## Finding a target change in volume per atom among point defects in crystals that contain oxygen

Using PBEsol in the unnamed code, the change in volume per atom was calculated for one candidate at a time, to find which of 14 point defects in crystals that contain oxygen reaches -2.46 %, within 0.30 %. For reference, here is the distance to the site's neighbours of every candidate, taken from previous calculations.

\begin{tabular}{lrrr}
\hline
candidate & crystal structure & defect & mean distance to neighbours (Å) \\
\hline
Sc2AlInO6 & R3 & Sn-doped, cell of 40 atoms & 2.2223 \\
In2CdO4 & spinel & 25\% Mg & 2.1185 \\
ZrHfGeSnO8 & I-4 & Al-doped, cell of 48 atoms & 1.8357 \\
ZnGaNO & Pca2\_1 & Se-doped, cell of 32 atoms & 2.3715 \\
Ga2O3 & C2/m & Hf-doped, cell of 30 atoms & 2.0909 \\
Ba2Nb5O9 & P4/mmm & Sb-doped, cell of 32 atoms & 2.2658 \\
Bi2TeO2 & I4/mmm & 5.56\% Sb & 2.1585 \\
Mg2SiO4 & spinel & Sb-doped, cell of 56 atoms & 2.3051 \\
GeO2 & P4\_12\_12 & Br-doped, cell of 24 atoms & 2.5971 \\
SrZrTeO6 & P312 & Hf-doped, cell of 54 atoms & 2.0860 \\
Ba2ZrTiO6 & P4mm & As-doped, cell of 40 atoms & 2.3954 \\
GaAgO2 & Pna2\_1 & Pb-doped, cell of 32 atoms & 2.1797 \\
ZrTiO4 & Pmma & V-doped, cell of 48 atoms & 1.9351 \\
ZrHf3O8 & P-4m2 & 16.7\% Si & 1.6778 \\
\hline
\end{tabular}

Earlier results for point defects in crystals that contain oxygen show that those with a larger distance to the site's neighbours mostly have a larger change in volume per atom. This guides the choice of the next candidate.

1. First in line is Sb-doped Ba2Nb5O9. Its change in volume per atom is 3.55 %.
2. The result lies above the target. We therefore moved to a smaller distance to the site's neighbours and tried V-doped ZrTiO4 (1.9351 Å), which gives -0.34 %.
3. A straight-line estimate through the last two results lands at a distance to the site's neighbours of about 1.7549 Å. Since ZrHf3O8 with 16.7% Si, at 1.6778 Å, is closest among the rest, it was run next and gave -2.50 %.

So this is the crystal we were after, and no further candidates need checking.